Calculations with SevenNet-0, run in SevenNet 0.13.0, are used to find the strain along [1-100] under uniaxial stress that gives Ga2BiAs (P3m1) a uniaxial stress of -0.731 GPa within 0.070 GPa. Calculations are possible at -2, -1, +1 and +2 % and at no other settings.

Starting at -1 %, the result is -0.357 GPa.

It is known that more stretching needs more tensile stress. With the current value too high, this points to -2 % as the next setting, which gives -0.683 GPa. This is within the tolerance, and the search ends here.